The ionisation energy of films with (001) faces: a targeted search

Among 16 films with (001) faces, a crystal is sought whose ionisation energy equals 5.3 eV to within 0.1 eV. Candidates are calculated one after the other with PBE in ABINIT. For each candidate, the band gap has been obtained in earlier calculations. These values are as follows.

| candidate | crystal structure | film | band gap (eV) |
|---|---|---|---|
| TiGe2O6(001) | C2 | 17.6 Å | 3.92 |
| SiO2(001) | – | 8 Å, Si at the surface | 2.44 |
| Si(001) | diamond | 10.9 Å, H-capped | 1.20 |
| ScN(001) | rock salt | 6.8 Å | 0.19 |
| AgBr(001) | rock salt | 5.8 Å | 1.29 |
| Si2SnO6(001) | – | 8 Å, Sn at the surface | 0.23 |
| CaMgS2(001) | – | 10 Å, Ca at the surface | 2.60 |
| RbH(001) | rock salt | 9.0 Å | 2.70 |
| BaS(001) | rock salt | 19.3 Å | 2.07 |
| Al2O3(001) | C2/m | 5.5 Å | 2.97 |
| HfSi2O6(001) | – | 8 Å, Hf at the surface | 1.01 |
| LiAlO2(001) | P4_12_12 | 9.4 Å | 3.80 |
| Hg(001) | bcc | 7.6 Å | 1.38 |
| TaNO(001) | P2_1/c | 10.3 Å | 1.88 |
| YTaO4(001) | P2_1/c | 11.3 Å | 3.87 |
| Cs2CdF4(001) | I4/mmm | 22.3 Å | 4.05 |

The choice is guided by earlier results for films with (001) faces, in which those with a larger band gap mostly also have a higher ionisation energy.

1. The search begins with SiO2(001), which gives 6.8 eV.
2. Since the value is too high, a candidate with a smaller band gap follows, namely Si(001) with 1.20 eV. The calculation gives 5.0 eV.
3. A straight line through the last two results puts the target at a band gap of about 1.41 eV. Of those left, Hg(001) comes nearest (1.38 eV), and it gives 5.3 eV.

This crystal is the one looked for, and no further candidates need to be examined.